At which strain along [1-100] under uniaxial stress does the volume per atom of MnAlNi (P6_3/mmc) reach 12.461 Å³, within 0.009 Å³? This is answered here by calculations with PET-OMat-S in UPET 0.3.1. Keep in mind that runs exist only for -1, 0, +1 and +2 %, so the answer must be one of these settings.

The search starts at +2 %, and the value there is 12.638 Å³. The value so far is too high. Since stretching a crystal usually gives it more volume, the next setting to try is +1 %, which gives 12.579 Å³. The last two results, joined by a straight line, reach the target at about -1.0 %. Taking the nearest available setting, -1 %, gives 12.462 Å³. That result is close enough to the target of 12.461 Å³, and no further runs are needed.

All runs discussed so far are collected in the following table, in the order they were made.

| strain (%) | volume per atom (Å³) |
|---|---|
| 2 | 12.638 |
| 1 | 12.579 |
| -1 | 12.462 |